The aim is to find the strain along [010] under uniaxial stress that brings the density of Si2PbC3 (Imm2) to 6.41 g/cm³, within 0.01 g/cm³. This is done by a sequence of calculations with PBE in GPAW. The settings open to calculation are restricted to 0, +0.8, +1.6 and +2.4 %.

A value of 6.44 g/cm³ results from the first run, at +1.6 %. Because the current result is too high and stretching a crystal usually lowers its density, the search proceeds to +2.4 %. The value found there is 6.41 g/cm³. Since this falls within the tolerance, the search is complete, two runs having been made.